Which of 12 crystals that contain oxygen has a refractive index of 2.34, within 0.03? This was determined by calculating the refractive index of one candidate at a time in the unnamed code with r2SCAN. Values of band gap known from earlier calculations are listed below for each candidate:

| candidate | structure | band gap (eV) |
|---|---|---|
| Ba4Ta2O9 | P6_3/m | 4.592 |
| Ba2ScTaO6 | Fm-3m | 3.628 |
| NaNbO3 | R3m | 2.850 |
| Ba3SrO4 | Pm-3m | 2.509 |
| SrTiO3 | Amm2 | 2.348 |
| AlIn3O6 | R3 | 2.436 |
| AgBiO2 | P6_3/mmc | 0.964 |
| SrTiO3 | R3c | 2.476 |
| ZnGa2O4 | spinel | 3.237 |
| KTaO3 | cubic perovskite | 2.626 |
| Na2H6SeSO10 | P1 | 4.804 |
| CsPH2O4 | P2_1/m | 5.984 |

For crystals that contain oxygen, earlier results show that a larger band gap mostly goes with a lower refractive index. This was used to guide the choice.

The search begins with CsPH2O4. Its refractive index comes out as 1.53. As the result is below the target, SrTiO3 (Amm2) was chosen next for its smaller band gap (2.348 eV). This gives 2.35. This crystal is thus the one that was sought, found after two runs.